Task: find the thickness of a film with (10-10) faces at which the minimum direct gap of CdTe (wurtzite) reaches 1.141 eV, within 0.040 eV. Calculations with LDA in PySCF 2.15.1 answer this. Geometries were taken from PBE relaxations done before these calculations. At 4, 8.1, 12.1 and 16.2 Å a run is possible, and at no other setting.

Starting at 8.1 Å yields 1.359 eV.

Above target. A second run at 4 Å is needed to see the direction, and it gives 1.755 eV.

Moving that way was a mistake. A run at 12.1 Å, on the other side, yields 1.142 eV.

That meets the target: 12.1 Å, with 1.142 eV, after three runs.